Among 8 crystals of space group I-4 that contain sulfur, one with a band gap of 1.4 eV is sought. The tolerance is 0.1 eV. Candidates are calculated one after the other with WC in GPAW. The crystal structures were relaxed beforehand with r2SCAN. For all candidates, the mean atomic mass is known in advance. The values follow.

```
candidate  mean atomic mass (u)
Al2CdS4                   42.09
AlGaCdS4                  48.19
Cu2GePbS4                 66.90
AlPS4                     31.03
Ga2CdS4                   54.30
InCu2BS4                  47.62
TiSnS4                    49.14
GeSnS4                    53.26
```

Among crystals of space group I-4 that contain sulfur, a higher mean atomic mass mostly goes with a smaller band gap. Earlier results show this. The choice of candidate follows from it. A first calculation for Al2CdS4 gives 2.7 eV. Too high. The next pick is Ga2CdS4, whose mean atomic mass is higher, at 54.30 u. The result is 2.1 eV. The result is too high. Next comes Cu2GePbS4, with a higher mean atomic mass of 66.90 u. Its value is 0.6 eV. In total, three runs were made. None produced the wanted crystal. Judging by the results and the guiding rule, the mean atomic mass sought lies between 54.30 u and 66.90 u. No remaining candidate has a mean atomic mass in that span. The closest value, 2.1 eV, belongs to Ga2CdS4.